### A target band gap among crystals of space group P-3m1

We calculate the band gap of 10 crystals of space group P-3m1 one by one with G0W0@PBE in ABINIT until one reaches 0.8 eV within 0.2 eV. The crystal structures come from an earlier relaxation with PBE+D3(BJ).

For all candidates, the mean atomic mass is known in advance, as the following table shows.

| candidate | mean atomic mass (u) |
|---|---|
| CaH2O2 | 14.8 |
| SnSeS | 76.6 |
| In2S3 | 65.2 |
| MoSeS | 69.0 |
| HfSnSe4 | 102.2 |
| ZrSnS4 | 56.4 |
| MgH2O2 | 11.7 |
| TiSnS4 | 49.1 |
| HfSnS4 | 70.9 |
| WTeS | 114.5 |

For crystals of space group P-3m1, earlier results link a higher mean atomic mass to a mostly smaller band gap, and the search relies on this link. Our first calculation, for SnSeS, gives a band gap of 1.2 eV. To bring the result down, we take a crystal with a higher mean atomic mass, namely HfSnSe4 at 102.2 u. Its result is 0.9 eV. The result matches the target within the tolerance, which identifies this crystal as the one sought.